Strain along [111] under uniaxial stress as a control parameter for the mean nearest-neighbour distance of GaP (zinc blende)

The aim was to identify the strain along [111] under uniaxial stress at which GaP (zinc blende) has a mean nearest-neighbour distance of 2.3584 Å, within 0.0009 Å. To this end, PBEsol calculations were carried out with Quantum ESPRESSO 7.5. No runs are possible at settings other than -2, -1, 0, +1 and +2 %.

At 0 %, a value of 2.3537 Å was obtained. The value obtained so far was too low. Since stretching a crystal usually moves its atoms apart, the search moved to +1 %, which gave 2.3560 Å. Linear estimation from the last two runs gives approximately +2.0 %. The calculation was therefore performed at +2 %, the nearest setting available, and gave 2.3583 Å. Agreement within the tolerance was thereby reached after three runs, and the search was ended.